## Finding the biaxial strain in the (100) plane that gives Sc4GaN5 (C2/m) a target volume per atom

At which biaxial strain in the (100) plane does the volume per atom of Sc4GaN5 (C2/m) come to 11.556 Å³, within 0.030 Å³? This is determined here with PBE calculations carried out in VASP 6.6.1. Runs can be carried out only at -2, -1, 0, +1 and +2 %, so the answer has to be found among these settings.

The search begins at 0 %, where the result is 11.229 Å³.

So far the value is too low. Since stretching a crystal usually gives it more volume, the next setting should lie on the side that corrects this, and +2 % was chosen. It gave 11.548 Å³.

With this result the target of 11.556 Å³ is met within the tolerance, and the search ends.